## Which biaxial strain in the (0001) plane gives Al2SbAs (P3m1) the right minimum direct gap

So, for Al2SbAs (P3m1): which biaxial strain in the (0001) plane brings its minimum direct gap to 0.337 eV, to within 0.009 eV? We'll work it out with PBEsol, using VASP. The runs are limited to -2, -1, 0 and +1 %, with nothing in between.

At 0 %, the result is 0.276 eV.

We're under the target. To see which way things go, we try -1 %, and that gives 0.334 eV. So we're within the tolerance, and that ends the search.